So for MnCr2Sb3 (P-3m1), we're looking for the biaxial strain in the (0001) plane where the maximum atomic spin moment comes out at 2.809 μB, within 0.006 μB. The runs are PBEsol, done in SIESTA 5.4.2. We can't pick any setting we like. We can run at -1, -0.5, 0, +0.5 and +1 %, and only there.

Start with +0.5 %. It comes out at 2.838 μB. The value is too high. To see which way it moves, we need a second run. At 0 % it's 2.809 μB. Close enough to 2.809 μB. We can stop.